### Share of In replaced by Ga as a means to set the in-plane Young's modulus of InSe (single layer)

This section finds the share of In replaced by Ga at which InSe (single layer) has an in-plane Young's modulus of 54.5 N/m, within 1.0 N/m. The runs use MACE-MPA-0 in MACE 0.3.16. The available runs are limited to 0, 25, 50, 75 and 100 %.

At 100 %, the first run gives 63.6 N/m. Too high a result at the end of the range leaves only one direction open. The first run gave such a result. The next run therefore uses 50 %. It yields 57.1 N/m. A straight line through the last two points crosses the target at about 30 %. The run at 25 %, the nearest setting, gives 51.6 N/m. No setting meets the target of 54.5 N/m. It lies between the results for 25 % and 50 %, which are neighbours. Both miss the tolerance. The nearest result is 57.1 N/m, from 50 %. Linear interpolation puts the target at about 38 %.

For reference, the runs are listed below in the order in which they were made.

```
share replaced (%)  in-plane Young's modulus (N/m)
100                                           63.6
50                                            57.1
25                                            51.6
```